Finding the thickness of a hydrogen-capped film with (111) faces that gives a target minimum direct gap for Si (diamond)

Calculations with PBE in ABINIT 10.8.3 were used to find the thickness of a hydrogen-capped film with (111) faces at which the minimum direct gap of Si (diamond) is 1.943 eV, within 0.020 eV. The setting can only take the values 6.3, 9.5, 12.6 and 15.8 Å.

Starting at 9.5 Å gives 1.747 eV. Too low. With a single point the direction is unknown, so a second run at 12.6 Å: 1.657 eV. That step went the wrong way, so next is 6.3 Å, on the other side: 1.940 eV. This meets the target within the tolerance. Total: three runs.